The share of Sc replaced by Y that brings Sc3Ga2InN6 (Cm) to the wanted volume per atom

The question is at which share of Sc replaced by Y the volume per atom of Sc3Ga2InN6 (Cm) reaches 11.2 Å³, within 0.1 Å³. I answer it with PET-OMat-S calculations in UPET 0.3.1. Keep in mind that the setup allows 0, 33.3, 66.7 and 100 % and nothing else.

My first run is at 66.7 %. It gives 12.5 Å³.

That is too high, and one run does not tell me which way to go, so I make a second run at 100 %. It gives 13.0 Å³.

That step takes me further from the target. I go the other way to 33.3 % and get 11.9 Å³.

The value moves toward the target without reaching it, so I go on to 0 % and get 11.2 Å³.

That is within the tolerance, and the search stops here.